**Search among crystals of space group Pmmm for a target maximum zone-centre phonon frequency without LO shift**

Which of 9 crystals of space group Pmmm has a maximum zone-centre phonon frequency without LO shift of 638.23 cm⁻¹, within 10.00 cm⁻¹? The maximum zone-centre phonon frequency without LO shift is calculated with PET-MAD-S 1.6 in UPET 0.3.1, one candidate at a time. Each candidate's volume per atom, known from earlier calculations, is given in the following table.

<table>
<tr><th>candidate</th><th>volume per atom (Å³)</th></tr>
<tr><td>Ti2AlGa</td><td>15.8</td></tr>
<tr><td>ZrTa3C4</td><td>11.6</td></tr>
<tr><td>ZrHf3Si4</td><td>17.8</td></tr>
<tr><td>HfTa3C4</td><td>11.4</td></tr>
<tr><td>TiTa5C6</td><td>10.9</td></tr>
<tr><td>TiVSi2</td><td>13.6</td></tr>
<tr><td>Hf2TiMoSi4</td><td>15.9</td></tr>
<tr><td>Zr2NbVSi4</td><td>16.3</td></tr>
<tr><td>CdHg2SnS4</td><td>21.6</td></tr>
</table>

The choice is guided by earlier results for crystals of space group Pmmm: those with a larger volume per atom mostly have a lower maximum zone-centre phonon frequency without LO shift. The search begins with CdHg2SnS4, which gives 238.78 cm⁻¹. Since the result is too low, ZrTa3C4 is chosen for its smaller volume per atom (11.6 Å³). It gives 640.38 cm⁻¹. Here the result falls within the tolerance, identifying this crystal as the one looked for.